The task is to find the strain along [001] under uniaxial stress at which TaCo2 (cubic Laves) has a mean nearest-neighbour distance of 2.513 Å, give or take 0.001 Å. We use PBE in VASP 6.6.1 and try one setting after another. Only 0, +1.2, +2.4 and +3.6 % are available as settings for the runs, and any answer must be chosen from among them.

The first run is made at +2.4 % and gives a value of 2.497 Å.

The value is below the target. Since one run does not show the direction, we try 0 % next and get 2.513 Å. This is close enough to 2.513 Å to count as a match, so no further runs are needed. In total we made two runs.